A crystal with a chosen minimum direct gap among crystals that contain antimony

One candidate at a time, LDA calculations in CP2K give the minimum direct gap of 13 crystals that contain antimony, until one reaches 1.193 eV within 0.050 eV. Before these calculations, the crystal structures had been relaxed with r2SCAN.

The table below gives the known mean atomic mass of every candidate.

```
candidate     structure  mean atomic mass (u)
Al2GaInSbAs3         Cm                 73.13
Al4SbAs3             Cm                 56.81
AlGa3SbAs3           Cm                 72.83
BSbO4          I4_1/amd                 32.76
Al6Sb5P            Pmm2                 66.81
Al3In3Sb5As        Pmm2                 92.43
Mg2Sb2O7           C2/m                 36.74
Cs3K2AgSb2         R-3m                103.54
FeSbO2F2           C2/c                 41.27
Al8SbAs7             Pm                 53.88
Al3Ga2Sb5           R3m                 82.92
Al6Sb3As2P           Cm                 59.00
Al2GaInSb4           Cm                 90.69
```

Within crystals that contain antimony, earlier results link a higher mean atomic mass to a smaller minimum direct gap in most cases. This points the search to the next candidate.

Starting with Al6Sb5P, we obtain a minimum direct gap of 0.669 eV. The result is below the target. We turn to Al8SbAs7, whose mean atomic mass is lower at 53.88 u, and obtain 1.163 eV. That settles the search: this crystal is the one wanted.